Objective: identify which of 11 crystals that contain gallium has a volume per atom of 18.102 Å³, within 0.400 Å³. The volume per atom is calculated for one candidate at a time with LDA in GPAW 26.7.0.

The mean atomic mass of each candidate is already known and is listed below.

\begin{tabular}{lrr}
\hline
candidate & structure & mean atomic mass (u) \\
\hline
Ga2AsP & Pmc2\_1 & 61.34 \\
GaAgSeS & I2\_12\_12\_1 & 72.16 \\
ScAlGa2S6 & R3 & 40.37 \\
Al3Ga3Sb5As & P3m1 & 81.15 \\
Al3GaSb4 & I-42m & 79.71 \\
Ga5CuSe8 & F-43m & 74.57 \\
MnGa2Co & Heusler & 63.33 \\
GaSbAs2 & R3m & 85.33 \\
Ga5As4P & Imm2 & 67.93 \\
La2GaAg4Pb & R-3m & 123.28 \\
GaInSe3 & P6\_3/mmc & 84.29 \\
\hline
\end{tabular}

The choice is guided by earlier results for crystals that contain gallium: in these, the volume per atom is mostly larger where the mean atomic mass is higher. The search begins with Ga5As4P, which gives 21.854 Å³. The value is too high. Ga2AsP, with its lower mean atomic mass of 61.34 u, is calculated next and yields 21.145 Å³. To lower the result, ScAlGa2S6 is chosen, whose mean atomic mass is lower (40.37 u). Its value is 18.093 Å³. The search is complete: the crystal sought has been identified after three runs.